For GaAlSb2 (I-42d), I want to know at which thickness of a film with (110) faces the mean nearest-neighbour distance equals 2.6096 Å to within 0.0020 Å. I run the unnamed code with HSE06 at a series of settings to find out. I can only run calculations at the following settings: 4.3, 8.7, 13 and 17.4 Å.

At 13 Å I get 2.6508 Å.

The result lies above the target. To find out which way to go, I added a run at 17.4 Å, with a result of 2.6529 Å.

The last step went the wrong way. The next run, at 4.3 Å on the opposite side, gives 2.6100 Å.

This result lies within the tolerance, and I ended the search at this point.

The following table gathers the runs discussed above, listed in the sequence in which I performed them.

| thickness (Å) | mean nearest-neighbour distance (Å) |
|---|---|
| 13 | 2.6508 |
| 17.4 | 2.6529 |
| 4.3 | 2.6100 |